Using PBE+rVV10L in VASP, I calculate the band gap of 13 crystals that contain gallium one at a time until one reaches 0.38 eV within 0.06 eV. The crystal structures used here had been relaxed beforehand with PBEsol.

The candidates and their known mean atomic mass are as follows.

```
candidate      structure  mean atomic mass (u)
Al2Ga3InAs4P2         P1                 61.63
Ga2In4As3P3           Cm                 76.37
Al2GaInS5O            P1                 41.48
GaIn3As4            P3m1                 89.23
Ga2InSb3            C222                103.26
Ga2In4SbAs2P3         Cm                 80.27
ScGa2InO6          P-3m1                 39.52
ScTaGa2As2          F222                 85.87
YAl6GaIn4N12          P1                 39.50
AlGa2SbAs2          Imm2                 73.01
Ti2GaTlS6           Pmm2                 56.22
GaMo4Se8           F-43m                 83.48
Ga2InP3             C222                 57.86
```

Earlier results for crystals that contain gallium show that those with a higher mean atomic mass mostly have a smaller value of band gap. I use this to choose the next candidate.

First I calculate Ga2InP3 and get 1.17 eV. Above the target. A crystal with a higher mean atomic mass comes next, Ga2In4SbAs2P3 with 80.27 u, giving 0.00 eV. Linear estimate from the last two runs: a mean atomic mass of about 72.99 u. Of those left, AlGa2SbAs2 (73.01 u) is nearest and gives 0.42 eV. That matches the target of 0.38 eV within the tolerance, and I stop after three runs.